For CdSe (wurtzite), the thickness of a film with (10-10) faces is varied until the minimum direct gap lies within 0.04 eV of 1.91 eV. The minimum direct gap at each setting is calculated with PBE+D3(BJ) in GPAW. The geometries come from a prior relaxation with r2SCAN. Runs are available only at 3.8, 7.6, 11.4 and 15.2 Å.

We begin at 15.2 Å and obtain 1.09 eV. With the first run at an end of the range and its result too low, the remaining candidates lie on one side. 11.4 Å is run next and gives 1.22 eV.

The change was in the right direction but too small. Going further, to 3.8 Å, gives 1.93 eV. The search is complete after three runs, since this value is within the tolerance.